### A target mean nearest-neighbour distance: choosing among crystals of space group Cm

To find which of 10 crystals of space group Cm has a mean nearest-neighbour distance of 2.4583 Å, within 0.0200 Å, we run PBE calculations in CP2K on one candidate at a time.

Here are the candidates with their known mean atomic mass:

| candidate | mean atomic mass (u) |
|---|---|
| TaWMoAsP2 | 99.6 |
| TaBiSe4 | 117.6 |
| CdSn5O6 | 66.8 |
| HfSi2Ge2C | 65.3 |
| Ga2In3Sb2P3 | 82.0 |
| TaNb3As4P4 | 73.6 |
| AlGaIn4As5P | 80.1 |
| Ba4Zn2Bi3Sb | 142.9 |
| Si5Ge3SnC3 | 42.8 |
| Al3Ga2As3P2 | 50.7 |

In earlier results for crystals of space group Cm, the mean nearest-neighbour distance mostly rises with the mean atomic mass, so a higher mean atomic mass points to a larger mean nearest-neighbour distance. This guides our choice. Starting with Ga2In3Sb2P3, we get a mean nearest-neighbour distance of 2.5661 Å. This lies above the target. A crystal with a lower mean atomic mass comes next, namely CdSn5O6 (66.8 u), and the result is 2.2440 Å. From the last two results, a linear estimate gives a mean atomic mass of about 76.9 u. We take AlGaIn4As5P, the nearest remaining crystal at 80.1 u, and get 2.5660 Å. A straight line through the last two results puts the target at a mean atomic mass of about 75.7 u. Of the crystals left, TaNb3As4P4 (73.6 u) comes nearest, and it gives 2.5446 Å. Here the search finds nothing. Going by the results and by the rule that guided the search, the mean atomic mass of the wanted crystal should lie between 66.8 u and 73.6 u. No untried candidate has a mean atomic mass in that range. Of all results, the one for TaNb3As4P4 came closest, at 2.5446 Å.